**Search over biaxial strain in the (001) plane for a chosen density in AlGaPN (Pmm2)**

The aim is to find the biaxial strain in the (001) plane at which the density of AlGaPN (Pmm2) reaches 3.82 g/cm³, to within 0.01 g/cm³. The density is calculated with SevenNet-l3i5 in SevenNet. Calculations are available only at the following settings: -2, -1, 0, +1 and +2 %.

Starting at 0 %, the result is 3.87 g/cm³.

Because stretching a crystal usually lowers its density, a value that is too high points the search towards +2 %, where the result is 3.82 g/cm³. The result agrees with the target of 3.82 g/cm³ within the tolerance, so the search stops here.